Tuning the density of states near the Fermi level of TaMo (R-3m) by biaxial strain in the (0001) plane

This section determines the biaxial strain in the (0001) plane for which the density of states near the Fermi level of TaMo (R-3m) is 0.74 states/eV per atom within 0.01 states/eV per atom. All runs use PBEsol in VASP. Runs are available at 0, +1.5, +3 and +4.5 % and at no intermediate or further settings.

The run at +4.5 % is the first and gives 0.83 states/eV per atom. With the first run at the edge of the range giving too high a value, the search could only move in one direction. +3 % was therefore used next and gave 0.79 states/eV per atom. Drawing a straight line through the last two points puts the target near +1.1 %. The run at +1.5 %, the nearest available setting, gives 0.76 states/eV per atom. A straight line through the last two runs reaches the target at about +0.5 %. The nearest available setting is 0 %, which gives 0.74 states/eV per atom. This meets the target within the tolerance. The search stops here, with four runs made in total.